Here the question is at which biaxial strain in the (001) plane the density of SiPbO3 (cubic perovskite) comes to 9.41 g/cm³ (within 0.01 g/cm³). Calculations with r2SCAN in the unnamed code provide the answer. Runs are available at -4.5, -3, -1.5 and 0 % and at no other settings.

Beginning at 0 %, we find 9.21 g/cm³. The value so far is too low. Since stretching a crystal usually lowers its density, the next run moved to -3 %, which gave 9.41 g/cm³. The result falls within the tolerance, so this setting is the one we keep.